The question is at which share of As replaced by Sb the band gap of Al7As4P3 (C2) reaches 1.432 eV, within 0.030 eV. Calculations with vdW-DF-cx in SIESTA provide the answer. The underlying structures are those obtained from an earlier relaxation with PBE. Only the settings 0, 25, 50, 75 and 100 % can be examined, as the runs are restricted to these values.

The value obtained at 25 %, the starting point, is 1.353 eV. The value is too low, but the direction of the required change is not yet known. A calculation at 75 % gives 1.196 eV. The value moved away from the target, and the search therefore turns to 0 %, on the opposite side, yielding 1.486 eV. Although the target of 1.432 eV lies between the values obtained at the neighbouring settings 0 % and 25 %, neither value is within the tolerance, so the search found no setting. The nearest result, 1.486 eV, belongs to 0 %, and interpolating along a straight line gives about 10 % as the point where the target would be reached.